### Searching among crystals of space group Fm-3m that contain ruthenium for a chosen density of states near the Fermi level

Out of 8 crystals of space group Fm-3m that contain ruthenium, one is sought whose density of states near the Fermi level equals 1.081 states/eV per atom within 0.030 states/eV per atom. The density of states near the Fermi level is computed candidate by candidate with PBE in SIESTA.

The candidates and their known mean atomic masses are listed below.

```
candidate	mean atomic mass (u)
Ba2TiRuO6	51.96
AlRu3	82.55
Ba2NbRuO6	56.46
Ba2ZrRuO6	56.29
Ba2RuSnO6	59.04
BaSrRu2O6	52.31
Ba2NaRuO6	49.47
Cu3Ru	72.93
```

The choice among candidates rests on a trend seen earlier for crystals of space group Fm-3m that contain ruthenium. There, a higher density of states near the Fermi level mostly accompanies a higher mean atomic mass.

For the first candidate, Ba2ZrRuO6, the density of states near the Fermi level is 0.265 states/eV per atom.

This result is too low. A crystal with a higher mean atomic mass is taken next. This is Cu3Ru, with a mean atomic mass of 72.93 u, and it gives 1.098 states/eV per atom.

This crystal is therefore the one sought, and the search ends.